**Selection among crystals that contain titanium of a crystal with a prescribed minimum direct gap**

The aim is to identify, among 9 crystals that contain titanium, one with a minimum direct gap of 0.6 eV within 0.1 eV. The candidates are calculated one after the other with BEEF-vdW in VASP 6.6.1. The table below lists the known mean atomic mass of each candidate.

| candidate | structure | mean atomic mass (u) |
|---|---|---|
| TiZnCu2Se2S2 | Fmm2 | 57.80 |
| BaTiO3 | R3m | 46.64 |
| TiO2 | rutile | 26.62 |
| HfTiGe2O8 | I-4 | 41.63 |
| TiAlAgTe4 | I-4 | 99.02 |
| TiO2 | Fd-3m | 26.62 |
| TiO2 | C2/m | 26.62 |
| TiFe2Si | Heusler | 46.91 |
| TiO2 | I4_1/amd | 26.62 |

The selection makes use of the observation, from earlier results for crystals that contain titanium, that a higher mean atomic mass is mostly accompanied by a smaller minimum direct gap.

The search begins with BaTiO3, and its minimum direct gap is found to be 3.1 eV. The value is too high. The next candidate is therefore TiZnCu2Se2S2, whose mean atomic mass is higher, at 57.80 u, and for which 0.6 eV is obtained. The target of 0.6 eV is met within the tolerance, and the search among the crystals ends here.